**A target bulk modulus among crystals of space group Imm2 that contain selenium**

Calculations with PET-OMAD-S in UPET are run on 14 crystals of space group Imm2 that contain selenium in turn. The aim is a bulk modulus of 43.15 GPa. The tolerance is 3.00 GPa.

Earlier calculations give the formation energy for every candidate. They are listed below.

| candidate | formation energy (eV/atom) |
|---|---|
| MgCd4Te3Se2 | -0.5323 |
| Cd5TeSe4 | -0.5214 |
| ZnCd4Se2S3 | -0.6269 |
| Zn3TeSeS | -0.5979 |
| Zr8Te3SeN8 | -1.6209 |
| Cd3SeS2 | -0.6078 |
| Sc2GeSeS3 | -1.3509 |
| Zn5TeSe3S | -0.6271 |
| Zn3SeS2 | -0.7718 |
| MgCd2Se2S | -0.8217 |
| ZrHfSi2SeS | -1.2107 |
| Sn2Pb6Se7S | -0.5067 |
| Mg4Cd4Te3SeS4 | -0.8140 |
| Hg3SeS2 | -0.1902 |

Among crystals of space group Imm2 that contain selenium, a higher formation energy mostly goes with a lower bulk modulus. The search uses this to choose the next candidate.

Zn3SeS2 is calculated first. It gives 70.98 GPa. The value exceeds the target. A crystal with a higher formation energy is chosen next: Cd5TeSe4, at -0.5214 eV/atom. It gives 48.48 GPa. From the two latest results, a linear estimate puts the target at a formation energy of -0.4621 eV/atom. The next candidate is Sn2Pb6Se7S, whose formation energy is -0.5067 eV/atom. The calculation gives 43.52 GPa. This crystal meets the tolerance. The search among candidates is complete.